## Which of the crystals that contain nitrogen has the band gap we need

Which of these 14 crystals that contain nitrogen has a band gap of 2.53 eV, to within 0.10 eV? We work through them one at a time with r2SCAN+rVV10 in VASP. Before these calculations, all structures had been relaxed with PBEsol.

The table below lists the mean atomic mass of each candidate, which is already known.

<table>
<tr><th>candidate</th><th>mean atomic mass (u)</th></tr>
<tr><td>Ba2ZnN2 (I4/mmm)</td><td>73.6</td></tr>
<tr><td>ZrSi2N4 (R3m)</td><td>29.1</td></tr>
<tr><td>ScAlGaN3 (Imm2)</td><td>30.6</td></tr>
<tr><td>CuPb2N2 (I4/mmm)</td><td>101.2</td></tr>
<tr><td>Ga3InN4 (Cm)</td><td>47.5</td></tr>
<tr><td>ScAlGaN3 (P3m1)</td><td>30.6</td></tr>
<tr><td>AlIn3N4 (P3m1)</td><td>53.4</td></tr>
<tr><td>YScInN3 (Imm2)</td><td>48.5</td></tr>
<tr><td>Ca3BiN (Pm-3m)</td><td>68.6</td></tr>
<tr><td>In4C3N (Pm-3m)</td><td>63.7</td></tr>
<tr><td>HfTiN2 (P-6m2)</td><td>63.6</td></tr>
<tr><td>ZrTiN2 (Pmmn)</td><td>41.8</td></tr>
<tr><td>Ge2SiN4 (Imma)</td><td>32.8</td></tr>
<tr><td>Al3GaAsN3 (Amm2)</td><td>33.5</td></tr>
</table>

For crystals that contain nitrogen, earlier results show a band gap that is mostly smaller where the mean atomic mass is higher. We let this guide which candidate to try.

We start with Ca3BiN, which gives 0.63 eV.

To bring the value up we choose a lower mean atomic mass: ZrSi2N4 has 29.1 u and gives 2.58 eV.

That meets the target of 2.53 eV within the tolerance, and the search stops here.